Calculations with PBE, carried out in Quantum ESPRESSO, were used to determine the share of Ti replaced by Hf at which the mean nearest-neighbour distance of La2Ti2O7 (Fd-3m) equals 2.0851 Å within 0.0040 Å. Calculations are available only at the following settings: 0, 25, 50, 75 and 100 %.

A first calculation at 75 % gives 2.1326 Å. Being too high, the result calls for a second run. With no direction known from one run, 25 % is chosen, giving 2.0856 Å. The search therefore ends, having required two runs in total.